## Which of the crystals with the Heusler structure reaches the wanted elastic constant C11

Using GPAW with r2SCAN, the workflow calculates the elastic constant C11 of 12 crystals with the Heusler structure one by one until it finds a value of 137 GPa, within 5 GPa. The following table gives the mean nearest-neighbour distance of the candidates, taken from calculations made earlier.

| candidate | mean nearest-neighbour distance (Å) |
|---|---|
| Li2CdPb | 2.95 |
| MnNi2Sb | 2.61 |
| LiGa2Ni | 2.53 |
| Ca2LiGa | 3.24 |
| Ca2LiIn | 3.34 |
| LiIr2Si | 2.51 |
| Cs2BrCl | 3.67 |
| LiAl2Rh | 2.60 |
| LiGa2Pt | 2.65 |
| CsNa2P | 3.28 |
| Ca2LiTl | 3.33 |
| NaLi2P | 2.70 |

Earlier results for crystals with the Heusler structure indicate that a larger mean nearest-neighbour distance mostly goes with a lower elastic constant C11, and the workflow uses this to choose among the candidates.

Beginning with Li2CdPb, the workflow obtains an elastic constant C11 of 43 GPa.

Since the result lies below the target, a crystal with a smaller mean nearest-neighbour distance is taken next: LiGa2Pt, at 2.65 Å, which gives 134 GPa.

Since the result lies within the tolerance around the target of 137 GPa, this crystal is the one sought, and the search is complete.